Using VASP 6.6.1 with PBEsol, we calculate the band gap of 10 crystals of space group Pnma one by one until one comes to 4.0 eV, within 0.1 eV.

Below is the formation energy of each candidate, as obtained in earlier calculations.

<table>
<tr><th>candidate</th><th>formation energy (eV/atom)</th></tr>
<tr><td>Ca3Au</td><td>−0.47</td></tr>
<tr><td>LiMgN</td><td>−0.73</td></tr>
<tr><td>CsPbI3</td><td>−1.21</td></tr>
<tr><td>HfPbO3</td><td>−2.66</td></tr>
<tr><td>BiSeCl</td><td>−0.67</td></tr>
<tr><td>MnAs</td><td>−0.33</td></tr>
<tr><td>MgZrO3</td><td>−3.14</td></tr>
<tr><td>AlAu</td><td>−0.43</td></tr>
<tr><td>InNiBr3</td><td>−0.58</td></tr>
<tr><td>ZrVP</td><td>−1.21</td></tr>
</table>

Among crystals of space group Pnma, a higher formation energy has mostly gone with a smaller band gap in earlier results, and the search uses this as a guide.

The calculation for InNiBr3, the first candidate, yields a band gap of 0.0 eV.

This is too low, so the next candidate has a lower formation energy: MgZrO3, with −3.14 eV/atom. It gives 4.0 eV.

This crystal falls within the tolerance and is therefore the match. The search took two runs.